PBE+D3(BJ) calculations in the unnamed plane-wave code are run one candidate at a time to find which of 11 crystals that contain tin has a maximum atomic spin moment of 1.10 μB, within 0.02 μB.

From earlier calculations, the mean nearest-neighbour distance is known for every candidate:

| candidate | structure | mean nearest-neighbour distance (Å) |
|---|---|---|
| VSn3S8 | Pmm2 | 2.521 |
| VSn2Se3S3 | P3m1 | 2.561 |
| CuSnO2 | Imma | 2.025 |
| VSn2Se2S4 | P3m1 | 2.541 |
| VMo2SnS8 | P-6m2 | 2.436 |
| VSnS4 | P3m1 | 2.470 |
| VSnSeS3 | P2_1/m | 2.435 |
| TiVSnS6 | Cm | 2.399 |
| V2Sn2SeS7 | P3m1 | 2.479 |
| VSnTe4 | P3m1 | 2.832 |
| VSnSe4 | P3m1 | 2.610 |

The choice is guided by earlier results for crystals that contain tin: those with a larger mean nearest-neighbour distance mostly have a larger maximum atomic spin moment.

For the first candidate, VSnS4, the result is 1.01 μB.

Since the result is too low, VSn3S8 is chosen for its larger mean nearest-neighbour distance (2.521 Å). It gives 0.78 μB.

The result for VSn3S8 moved away from the target, against the rule of thumb, so mean nearest-neighbour distance is not all that counts. The search goes on. VSnSe4 follows, as its mean nearest-neighbour distance of 2.610 Å is larger and the last result was too low. The result is 1.24 μB.

From a linear estimate through the last two results, the target lies near a mean nearest-neighbour distance of 2.583 Å. The closest remaining candidate is VSn2Se3S3, at 2.561 Å, giving 1.18 μB.

VSn2Se2S4 follows, as its mean nearest-neighbour distance of 2.541 Å is smaller and the last result was too high. The result is 1.11 μB.

This meets the target: VSn2Se2S4 gives 1.11 μB, after five runs.